Band gap across crystals of four elements: search for a target value

Sought here is a crystal among 10 crystals of four elements with a band gap of 2.332 eV, within 0.100 eV. Values come from LDA in Quantum ESPRESSO, one candidate at a time. Structures used here were relaxed beforehand with PBE.

Known values of mean atomic mass for the candidates are as follows.

```
candidate           mean atomic mass (u)
TaW4Si9Ge (I4mm)                   82.78
TaNbAu2S6 (Pmc2_1)                 86.02
Ti4CrWN6 (C2/m)                    42.61
LiLaSO (P4/nmm)                    48.48
Si2SnCO8 (C2)                      26.24
Cd8Te3Se3S2 (Pm)                   98.94
BaSrTi2O6 (Cm)                     41.67
KScSn2O6 (Amm2)                    41.75
KSn2BiO6 (Amm2)                    58.15
AlInSbAs (R3m)                     84.62
```

Earlier results for crystals of four elements show that those with a higher mean atomic mass mostly have a smaller band gap. This guides the choice.

A first calculation, for TaNbAu2S6, returns 0.161 eV. With the value too low, KScSn2O6 is tried next for its lower mean atomic mass of 41.75 u. Result: 0.780 eV. Too low. Turning to a lower mean atomic mass, the next candidate is Si2SnCO8 (26.24 u), which gives 2.787 eV. That is too high, so a crystal with a higher mean atomic mass is next: BaSrTi2O6, whose mean atomic mass is 41.67 u. It gives 2.281 eV. The search ends here, after four runs: this crystal meets the target, 2.332 eV.